We look among 12 crystals of space group P3m1 that contain oxygen for one with a mean nearest-neighbour distance of 1.6657 Å, to within 0.0100 Å. Each candidate is calculated separately with LDA in the unnamed plane-wave code.

The mean atomic mass is already known for every candidate and is listed below.

<table>
<tr><th>candidate</th><th>mean atomic mass (u)</th></tr>
<tr><td>LaAgSO</td><td>74</td></tr>
<tr><td>CaZnO2</td><td>34</td></tr>
<tr><td>AlAgO2</td><td>42</td></tr>
<tr><td>Zn5CdS5O</td><td>51</td></tr>
<tr><td>CdNiO2</td><td>51</td></tr>
<tr><td>Zn5CdS3O3</td><td>49</td></tr>
<tr><td>InAgO2</td><td>64</td></tr>
<tr><td>MnCd2NiO4</td><td>50</td></tr>
<tr><td>ZnCdO2</td><td>52</td></tr>
<tr><td>Mg2ZnCdO4</td><td>36</td></tr>
<tr><td>SiGe3O8</td><td>31</td></tr>
<tr><td>Zn5CdS2O4</td><td>47</td></tr>
</table>

For crystals of space group P3m1 that contain oxygen, previous results indicate that the mean nearest-neighbour distance mostly rises with the mean atomic mass: a higher mean atomic mass tends to mean a larger mean nearest-neighbour distance. The choice of candidate follows this trend.

1. Run 1: CaZnO2, giving 1.9965 Å.
2. Since the value is too high, the next choice is SiGe3O8, whose mean atomic mass of 31 u is lower. It yields 1.6589 Å.

That result is within the tolerance, so this crystal is the one sought.